Using PBE in the unnamed code, we will search for the pressure at which the volume per atom of Ni (diamond) comes to 16.53 Å³, allowing a deviation of 0.02 Å³. Before you choose, check which settings are available. The calculations exist only for -2, -1, 0, 0.3, 0.7, 1.5, 3, 5, 7.5 and 10 GPa.

Our first try is at 0 GPa, and it gives 16.58 Å³. So far the value is too high. Since pressure lowers the volume per atom, the next setting should lie on the side this points to, so we try 5 GPa. It gives 15.79 Å³.

From the last two runs, a linear estimate puts the target at roughly 0.32 GPa. We take 0.3 GPa, the nearest available setting, and obtain 16.53 Å³. We are now within the tolerance, which ends the search after three runs.

Below, each run from the steps above appears once, in the same order as in the text.

| pressure (GPa) | volume per atom (Å³) |
|---|---|
| 0 | 16.58 |
| 5 | 15.79 |
| 0.3 | 16.53 |